The aim here is to find, among 10 crystals of three elements, one with a band gap of 5.068 eV to within 0.100 eV. Each candidate gets its own r2SCAN0 calculation in VASP 6.6.1, one after the other. The crystal structures were relaxed beforehand with rev-vdW-DF2. Below is the mean atomic mass for every candidate, known before the search starts.

| candidate | mean atomic mass (u) |
|---|---|
| Ni3BrCl5 (Cm) | 48.14 |
| MnBi2Te4 (R-3m) | 140.47 |
| GeSn3O4 (Cm) | 61.59 |
| Ge2SeS (Pmn2_1) | 64.07 |
| NiSnBr6 (R3) | 82.10 |
| NiSnCl6 (R3) | 48.76 |
| Sn3PbO4 (Cm) | 78.42 |
| Co3BrCl5 (Cm) | 48.22 |
| MnPTe3 (C2/m) | 93.74 |
| CdSn3O4 (Cm) | 66.57 |

Among crystals of three elements, a higher mean atomic mass has mostly gone with a smaller band gap in earlier results, so that is our guide here. First up is Ge2SeS, with a band gap of 2.219 eV. The value is too low, so we went for Ni3BrCl5, which has a lower mean atomic mass of 48.14 u. It gives 5.038 eV. With that, we have found the crystal we wanted, and no further candidates need checking.